The task is to find the pressure at which the mean nearest-neighbour distance of TaW2Mo2C5 (P3m1) reaches 2.1910 Å, within 0.0006 Å. r2SCAN calculations in the unnamed plane-wave code provide the answer. The setup permits calculations at 0, 1.5, 3, 4.5 and 6 GPa and at no other settings.

The first run, at 0 GPa, gives 2.1942 Å.

The current result is too high, and pressure usually brings the atoms closer together. The search therefore tries 1.5 GPa next and obtains 2.1914 Å. That result meets the tolerance, and the search ends after two runs.